The question is which of 13 crystals that contain gallium has a band gap of 2.506 eV, within 0.100 eV. The band gap is calculated for one candidate at a time with PBE in FLEUR. Before these calculations, all structures had been relaxed with PBEsol. The mean atomic mass is already known for every candidate and is listed below.

| candidate | structure | mean atomic mass (u) |
|---|---|---|
| GaIn3Se4 | I422 | 91.26 |
| LiGaSeS | P2/c | 46.92 |
| GaInO2 | R3m | 54.14 |
| GaBSbP | P3m1 | 58.32 |
| Ga2CO | P3m1 | 41.86 |
| Hf2Ga3Au3 | Amm2 | 144.63 |
| Al2GaInO6 | R3 | 33.45 |
| ScAlGaInO6 | R3 | 35.25 |
| Ga2SbAs | Pmn2_1 | 84.03 |
| GaIn3P4 | Pmm2 | 67.26 |
| Ga2O3 | P-3m1 | 37.49 |
| AlGaCu2S4 | I-4 | 44.00 |
| Al4GaInP6 | P3m1 | 39.86 |

The choice of candidates is guided by earlier results for crystals that contain gallium, in which a higher mean atomic mass has mostly gone together with a smaller band gap.

For the first candidate, Ga2SbAs, the calculated band gap is 0.000 eV. As the result lies below the target, the search continues with Al2GaInO6, where the mean atomic mass is lower at 33.45 u, and obtains 3.135 eV. From a straight line through the last two points, the target should lie at a mean atomic mass of around 43.60 u. AlGaCu2S4, at 44.00 u, is the closest of those left and gives 1.302 eV. The last two results, joined by a straight line, suggest a mean atomic mass of about 37.07 u. That makes Ga2O3 the next choice, with 37.49 u, and it returns 2.452 eV. That does it: Ga2O3 gives 2.452 eV, found in four runs.